# Share of As replaced by Sb and the lattice parameter c of AlTlAsP (P3m1)

We seek the share of As replaced by Sb at which AlTlAsP (P3m1) has a lattice parameter c of 6.968 Å, within 0.020 Å. The answer comes from PET-MAD-S 1.6 calculations in UPET 0.3.1. The available settings are 0, 25, 50, 75 and 100 %. No others can be used.

First, a run at 100 %. It gives 7.307 Å.

The search started from an extreme setting. That run gave a value that was too high. All remaining settings therefore lie on one side. The next choice was 50 %, which gave 7.067 Å.

A straight line through the last two runs reaches the target at about 29 %. The nearest available setting is 25 %. It gives 6.962 Å.

The value falls within the tolerance. The search took three runs in all.